Finding the biaxial strain in the (001) plane that gives Bi3As5Te6 (Pm) the wanted strain normal to the plane

We want to find the biaxial strain in the (001) plane at which Bi3As5Te6 (Pm) has a strain normal to the plane of −1.280 %, give or take 0.300 %. To find it, we run r2SCAN in VASP. Runs exist for -2, -1, +1 and +2 %. Those are the only settings we can pick from.

The first run, at +2 %, gives −2.606 %.

The current value is too low. It is known that a crystal that is stretched in a plane usually gets thinner across it. Following that, the next setting is +1 %, with a result of −1.389 %. This is close enough to the target of −1.280 %, and we can stop.